Using SevenNet-l3i5 in SevenNet, runs at several settings of biaxial strain in the (10-10) plane are made until the in-plane stress of Ta2NbN3 (R32) lies within 1.000 GPa of 10.490 GPa. Only the following settings are available: -1.6, -0.8, +0.8 and +1.6 %.

Starting at -0.8 %, the result is -5.628 GPa.

Here the value is too low. It is known that more stretching needs more tensile stress, so +1.6 % is chosen next. The run gives 11.053 GPa. This is within the tolerance, so the search ends here.